Which of 13 crystals that contain lead has a Debye temperature of 196.7 K, within 7.0 K? We answer this by calculating candidates one by one with PET-OMat-S in UPET.

We begin from the mean nearest-neighbour distance of each candidate, known from earlier calculations and shown in the table below.

| candidate | structure | mean nearest-neighbour distance (Å) |
|---|---|---|
| PbBi | rock salt | 3.256 |
| YVPb2O6 | Amm2 | 2.006 |
| Cd2GePbAs4 | I-4 | 2.573 |
| Zn2Pb3Se2S3 | Cm | 2.513 |
| Mg2Hg2Ge3PbAs8 | C2 | 2.540 |
| Zn2Pb2As3P | C2 | 2.500 |
| Ge2SnPb2C | I-4m2 | 2.544 |
| Sc3PbB | Pm-3m | 2.536 |
| Mg7PbTe2Se6 | Amm2 | 2.644 |
| Si4Ge5Pb | R3m | 2.455 |
| Sn2Pb3Se3S2 | Cm | 2.893 |
| HgPb2Te3 | Imm2 | 3.043 |
| CdSnPbSe3 | Cm | 2.908 |

Earlier results help here. Among crystals that contain lead, those whose mean nearest-neighbour distance is larger mostly have a Debye temperature that is lower, and this guides the choice.

1. A first calculation for Si4Ge5Pb yields a Debye temperature of 302.2 K.
2. The value lies above the target, so the next candidate should have a larger mean nearest-neighbour distance. We choose Sn2Pb3Se3S2 (2.893 Å) and obtain 165.8 K.
3. The result is too low. Following the rule of thumb, we pick Mg7PbTe2Se6, which has a smaller mean nearest-neighbour distance of 2.644 Å, and obtain 170.8 K.
4. The value lies below the target, so the next candidate should have a smaller mean nearest-neighbour distance. We choose Mg2Hg2Ge3PbAs8 (2.540 Å) and obtain 218.8 K.
5. A straight line through the last two results puts the target at a mean nearest-neighbour distance of about 2.588 Å. Of the remaining candidates, Cd2GePbAs4 comes nearest with 2.573 Å, and it gives 199.1 K.

The result agrees with 196.7 K within the tolerance, so this is the crystal that was sought.